# Which of the crystals that contain tin had the wanted maximum zone-centre phonon frequency without LO shift

The goal was to find, among 11 crystals that contain tin, a crystal with a maximum zone-centre phonon frequency without LO shift of 341.8 cm⁻¹, give or take 6.0 cm⁻¹. Candidates were calculated one by one with GFN1-xTB in tblite. The table below shows the mean nearest-neighbour distance for every candidate, taken from earlier calculations.

```
candidate   structure  mean nearest-neighbour distance (Å)
Si5SnC6            Pm                                1.925
SiGe6Sn3          R3m                                2.519
Si2Ge3Sn        I-4m2                                2.482
SiGe4Sn          P3m1                                2.489
Si2GeSn            Pm                                2.438
Si6SnPb         P-42m                                2.482
Si2Ge7Sn3          Cm                                2.506
Si7Ge4Sn3          Cm                                2.450
Si3Sn          Pmn2_1                                2.432
Si4GeSn          P3m1                                2.445
NbSi4Ge6Sn       C222                                2.450
```

For crystals that contain tin, earlier results suggested that a larger mean nearest-neighbour distance usually meant a lower maximum zone-centre phonon frequency without LO shift, so the search followed that lead.

The search began with Si6SnPb, which gave 426.1 cm⁻¹.

Since the value was above the target, Si2Ge7Sn3 was tried next, with a larger mean nearest-neighbour distance of 2.506 Å. The result was 328.5 cm⁻¹.

The result fell short, so a crystal with a smaller mean nearest-neighbour distance came next. SiGe4Sn, at 2.489 Å, gave 346.4 cm⁻¹.

With that result, the search had found its crystal after three runs.